## Finding a crystal with a set surface energy among films with (11-20) faces

Target: a surface energy of 2.1 J/m², within 0.1 J/m². Candidates: 11 films with (11-20) faces. Each is calculated in turn with r2SCAN in VASP.

The mean nearest-neighbour distance of each candidate is known from earlier calculations. The values are listed below.

```
candidate        crystal structure    film  mean nearest-neighbour distance (Å)
GaInN2(11-20)                 R-3m   6.3 Å                               2.0095
SrGe2(11-20)             CdI2 type  10.3 Å                               2.7626
Ge3Sn2C(11-20)                P3m1   7.9 Å                               2.2774
Al2PN(11-20)                  P3m1   8.6 Å                               1.9716
CdHg2Te3(11-20)               P3m1   4.6 Å                               2.7633
ZrNbC2(11-20)                 R-3m   9.6 Å                               2.1651
YB2(11-20)                  P6/mmm   9.8 Å                               2.0592
SrAlSi(11-20)                P-6m2   8.5 Å                               2.7308
InAgSe2(11-20)                R-3m   3.9 Å                               2.4781
Ge2TeSe(11-20)                 R3m   4.1 Å                               2.6086
La2SO2(11-20)                P-3m1   8.0 Å                               2.4231
```

For films with (11-20) faces, earlier results link the mean nearest-neighbour distance to the surface energy. A larger mean nearest-neighbour distance mostly means a lower surface energy. Candidates are chosen accordingly.

The first calculation is for CdHg2Te3(11-20). The result is 0.2 J/m².

The last result is too low. A crystal with a smaller mean nearest-neighbour distance is next. This is YB2(11-20), with a mean nearest-neighbour distance of 2.0592 Å. It gives 2.1 J/m².

Its value meets the target of 2.1 J/m² within the tolerance. The search stops with this crystal.